We search 16 crystals that contain selenium for a density of 5.54 g/cm³, within 0.10 g/cm³, calculating one candidate after another with PET-OMAD-S as implemented in UPET.

Each candidate's mean atomic mass is known in advance, as the following table shows.

| candidate | mean atomic mass (u) |
|---|---|
| ZnHg3TeSe2S (Amm2) | 123 |
| Cd5PbSe6 (P-3m1) | 104 |
| AlGaIn2Se6 (P-6m2) | 80 |
| WSe3 (P6/mmm) | 105 |
| Cd2HgSeS2 (P3m1) | 95 |
| Zn4TeSe2S (C2/m) | 72 |
| CdSnPbSe3 (I4mm) | 113 |
| Bi4Se3 (R-3m) | 153 |
| TiSe (WC type) | 63 |
| Sb4Te3Se3 (C2/m) | 111 |
| SnPbSe2 (Pmm2) | 121 |
| Ga3InTl4Se8 (P-42m) | 111 |
| Zn3HgTe2Se2 (P3m1) | 101 |
| Cs6YSc2As3Se3 (P-62m) | 96 |
| Zn3CdSeS3 (R3m) | 60 |
| MgPb2SeS2 (P3m1) | 97 |

Among crystals that contain selenium, earlier results indicate that the mean atomic mass and the density tend to rise together. This is used to guide the choice.

1. The search opens with Sb4Te3Se3, and its density is 6.28 g/cm³.
2. Since the result is above the target, the next candidate should have a lower mean atomic mass. We pick Cs6YSc2As3Se3 (96 u), which gives 3.88 g/cm³.
3. A linear estimate from the last two results points to a mean atomic mass near 106 u. The nearest remaining candidate is WSe3, at 105 u, which yields 5.55 g/cm³.

It therefore matches the target of 5.54 g/cm³, and the search is complete.